The aim was to find the biaxial strain in the (11-20) plane at which the mean nearest-neighbour distance of AlInO3 (R3c) reached 1.950 Å, within 0.001 Å. Calculations with PBE+D3 in VASP were used to answer this. Only the settings 0, +1.5, +3 and +4.5 % were available for the runs.

At +4.5 %, the first run gave 1.952 Å. The run left the value too high. As stretching a crystal usually moves its atoms apart, the setting was moved to +3 %, and the result was 1.950 Å. The run at +3 % gave 1.950 Å, which met the target of 1.950 Å. The search took two runs.